The shear strain between [001] and [110] at which the mean nearest-neighbour distance of Na2O (antifluorite) attains 2.330 Å, within 0.002 Å, was located by means of r2SCAN+D3(BJ) calculations in VASP 6.6.1. Runs are available at 0, +1.5, +3 and +4.5 % and at no other settings.

We began at +1.5 %, which yielded 2.344 Å.

The result lies above the target. To establish the trend, a second point was calculated at +3 %, giving 2.330 Å. The result is within the tolerance, and no further runs were needed. In total the search took two runs.